A screen of crystals that contain potassium for a chosen mean nearest-neighbour distance

We sought, among 16 crystals that contain potassium, one with a mean nearest-neighbour distance of 2.7318 Å, within 0.0500 Å. The mean nearest-neighbour distance was calculated for one candidate at a time, using PET-MAD-S 1.6+D3(BJ) in UPET. Already known for all candidates, the mean atomic mass is shown below.

```
candidate,structure,mean atomic mass (u)
CsK3F4,Pm-3m,40.77
CsKAgSbCl6,F-43m,61.43
RbKAl2F8,Cmmm,27.54
K5AuAsP,P6_3mc,62.29
K5Br2Cl3,R-3m,46.16
KNbS3,R3m,45.64
K5LiS3,P-62m,33.18
K4SrSe2F2,P4/mmm,48.88
KBiS2,R-3m,78.05
KHgSe,C2/m,106.22
K2GeF6,P-3m1,29.42
KClO4,Pnma,23.09
KBrO3,R3m,33.40
KYF4,R-3m,34.00
K2AlAgCl6,Fm-3m,42.57
K5AuBiP,P6_3mc,79.05
```

Among crystals that contain potassium, a higher mean atomic mass has mostly gone with a larger mean nearest-neighbour distance in earlier results. The search was guided by this relation.

1. Starting with KBiS2, we obtain a mean nearest-neighbour distance of 2.9267 Å.
2. With the value above the target, we turned to K5AuAsP, whose mean atomic mass is lower at 62.29 u, giving 2.9297 Å.
3. Contrary to expectation, K5AuAsP brought the result further away. Other factors besides the mean atomic mass play a role, and the search goes on. Next, K4SrSe2F2 was chosen for its lower mean atomic mass of 48.88 u, since the previous value was too high. It yields 2.7425 Å.

No other candidates were needed, because this crystal meets the target of 2.7318 Å within the tolerance.